Finding a target longitudinal speed of sound among crystals of three elements

We search 15 crystals of three elements for a longitudinal speed of sound of 6.01 km/s within 0.10 km/s, running MACE-MPA-0+D3(BJ) in MACE 0.3.16 for one candidate after another. The volume per atom of each candidate is known from earlier calculations:

```
candidate  structure  volume per atom (Å³)
Mg2SO4          P2/c                 14.62
AlInS3           R32                 19.40
CaMg7Si4       P-43m                 21.29
Ca2PtO4         Pbam                 12.50
La2ZnO4       I4/mmm                 13.73
Ga2AsP           R3m                 21.50
Li8SnO6       P6_3cm                  9.94
Zn3Te2S       Cmc2_1                 25.06
HfGeO4      P2_12_12                 10.73
Ga2SbAs       Pmc2_1                 25.70
LiInSe2        P-4m2                 25.43
Al3GaS6           R3                 17.33
Hf3SnO8        P-43m                 11.09
Li2AgCl3        Immm                 18.18
GaAlSb2         P3m1                 28.81
```

Earlier results for crystals of three elements show that those with a larger volume per atom mostly have a lower longitudinal speed of sound. This guides the choice of the next candidate.

First, Li8SnO6 is calculated, giving a longitudinal speed of sound of 6.88 km/s.

Above the target, so the search turns to a larger volume per atom. Mg2SO4, at 14.62 Å³, yields 5.75 km/s.

A straight line through the two latest results suggests a volume per atom of about 13.54 Å³. The next run is for La2ZnO4, at 13.73 Å³, and gives 5.66 km/s.

This runs against the rule of thumb. The result for La2ZnO4 lies further from the target, so the volume per atom does not tell the whole story. Since the value is too low, we choose Hf3SnO8, whose volume per atom is smaller at 11.09 Å³. The result is 5.46 km/s.

The result for Hf3SnO8 moved away from the target, against the rule of thumb, so the volume per atom is not all that counts. Since the value is too low, we choose HfGeO4, whose volume per atom is smaller at 10.73 Å³. The result is 6.01 km/s.

HfGeO4 gives 6.01 km/s, which meets the target of 6.01 km/s. In total this needed five runs.